At which biaxial strain in the (100) plane does the minimum direct gap of Li2FeO3 (Cmc2_1) come to 0.91 eV, within 0.01 eV? The search answers this with LDA+U calculations in GPAW with local orbitals. Atomic positions and cells were relaxed beforehand with PBEsol. Calculations are available only at -1, 0, +1 and +2 %.

The first run is at 0 %. It gives 0.87 eV.

The target is higher than this. To learn which way to go, a second run is made at +1 %. It yields 0.91 eV. The result matches the target of 0.91 eV within the tolerance. No further run is needed.